This brief records a search for the strain along [11-20] under uniaxial stress that brings the density of GaAlSb2 (R3m) to 4.81 g/cm³, to within 0.01 g/cm³, using PET-OMat-S as implemented in UPET. Results can be obtained at -4.5, -3, -1.5 and 0 %. Intermediate or additional settings are not available.

At 0 %, the initial calculation yields 4.69 g/cm³. At this stage the result is too low. It is known that stretching a crystal usually lowers its density. The search therefore moves to −1.5 %, where the value is 4.73 g/cm³. On a linear estimate from the last two runs, about −4.5 % is required. The run at −4.5 %, closest to this, gives 4.81 g/cm³. This lies within the tolerance, and the search ends here.